Goal: a band gap of 2.52 eV, within 0.20 eV, among 13 crystals with the wurtzite structure. Method: TPSS in Quantum ESPRESSO 7.5, applied to one candidate after another. The crystal structures were relaxed beforehand with PBEsol. For each candidate, the mean atomic mass is already known:

```
candidate  mean atomic mass (u)
MgS                        28.2
AlN                        20.5
HfN                        96.2
LiBr                       43.4
BeS                        20.5
BN                         12.4
CuCl                       49.5
CuI                        95.2
SiC                        20.0
CuBr                       71.7
ZnS                        48.7
BeO                        12.5
CdS                        72.2
```

We know something from earlier results. In crystals with the wurtzite structure, the band gap is mostly smaller when the mean atomic mass is higher. The search uses this. Starting with BN, we obtain 5.29 eV. The last result is too high. So the next candidate has a higher mean atomic mass: CuCl, at 49.5 u. It gives 0.86 eV. The linear estimate from the last two results is a mean atomic mass of about 35.6 u. Among the remaining candidates, MgS is nearest, with 28.2 u. The result is 3.72 eV. Linear estimate from the last two results: mean atomic mass about 37.1 u. Closest remaining candidate LiBr (43.4 u) gives 5.32 eV. LiBr did not behave as the rule of thumb predicts. Its result is further from the target. The mean atomic mass is only part of the picture. We are above the target. We pick a crystal with a higher mean atomic mass. That is ZnS, with 48.7 u, and it gives 2.49 eV. This crystal is the one sought. The search took five runs.